Target: a density of 6.537 g/cm³ for GaInO3 (P6_3/mmc), within 0.010 g/cm³. Setting: biaxial strain in the (0001) plane. Method: PET-OMAD-S in UPET 0.3.1. For this, the options are -2, -1, 0, +1 and +2 %, with nothing outside that list.

At −1 %, the first result is 6.742 g/cm³. The value so far is too high. Since stretching a crystal usually lowers its density, the next run uses +1 %, which gives 6.599 g/cm³. A linear estimate from the last two runs points to about +1.9 %. The closest setting we can use is +2 %, and it gives 6.534 g/cm³. So the answer is +2 %, with a result of 6.534 g/cm³. It took three runs to get there.